Goal: find which of 11 crystals of four elements has an estimated Vickers hardness of 3.99 GPa, within 0.10 GPa. We calculate the estimated Vickers hardness one candidate at a time with PBEsol in VASP.

Earlier calculations give the mean nearest-neighbour distance for each candidate, listed in the table below.

| candidate | structure | mean nearest-neighbour distance (Å) |
|---|---|---|
| Al3GaSb2As2 | P-4m2 | 2.541 |
| In4AsPN2 | P-42m | 2.310 |
| Al2GaBN4 | Pmm2 | 1.804 |
| AlGa2InSb4 | R3m | 2.672 |
| InBSbP | R3m | 2.189 |
| AlGa2As2P | Imm2 | 2.393 |
| GaIn5SbP5 | P3m1 | 2.526 |
| Ga4InSbAs4 | R3m | 2.488 |
| In3SbAsP | Pm | 2.617 |
| Ga2InAsP2 | Cm | 2.398 |
| Ga4Sb2AsP | Cm | 2.460 |

The choice follows a trend from earlier results: in crystals of four elements, the mean nearest-neighbour distance and estimated Vickers hardness mostly move in opposite directions, so a larger mean nearest-neighbour distance points to a lower estimated Vickers hardness. Al2GaBN4 goes first, with an estimated Vickers hardness of 20.57 GPa. That is too high, so we move to a crystal with a larger mean nearest-neighbour distance: AlGa2InSb4, at 2.672 Å. It gives 3.99 GPa. That matches 3.99 GPa, and the search ends with this crystal after two runs.